Calculations with EAM in LAMMPS 22 Jul 2025 were used to determine the biaxial strain in the (001) plane at which the density of CoNi2Cu (C2/m) reaches 8.73 g/cm³, within 0.02 g/cm³. No settings other than -2, -1, 0, +1 and +2 % were considered in the calculations.

The value obtained in the first run, at -1 %, is 9.00 g/cm³.
The next run used 0 %, which gave 8.91 g/cm³. This setting was chosen on the side indicated by physics, since stretching a crystal usually lowers its density and the preceding value was too high.
The target is estimated at about +2.0 % by a straight line through the two latest runs. The nearest setting that can be used is +2 %, and it gives 8.74 g/cm³.
The target 8.73 g/cm³ is thereby reached within the tolerance, and no further runs were made.